The question is which of 9 crystals of space group P1 that contain nitrogen has a band gap of 1.139 eV, within 0.040 eV. It is answered by calculating the band gap of the candidates one by one, with PBE in VASP. The volume per atom of each candidate is known from earlier calculations and is listed in the following table.

| candidate | volume per atom (Å³) |
|---|---|
| Al4GaIn3N8 | 12.66 |
| AlGa2In3N6 | 13.53 |
| MgZnGeSnN4 | 13.00 |
| MgSiGeSnN4 | 12.92 |
| Ta6NbSbN8O8 | 13.81 |
| Al4B2P5N | 15.64 |
| ScAl2Ga2N5 | 9.65 |
| HfZn4Si2GeN8 | 11.63 |
| MgSi2Ge2Sn3N8 | 13.26 |

Earlier results for crystals of space group P1 that contain nitrogen show that those with a larger volume per atom mostly have a smaller band gap. This is used to guide the choice of the next candidate.

1. A value of 2.371 eV is obtained for HfZn4Si2GeN8, the first candidate.
2. The value is too high. The next candidate is therefore Al4B2P5N, whose volume per atom of 15.64 Å³ is larger, and 1.107 eV is found for it.

This result lies within the tolerance, and the search among the crystals is stopped here after two runs.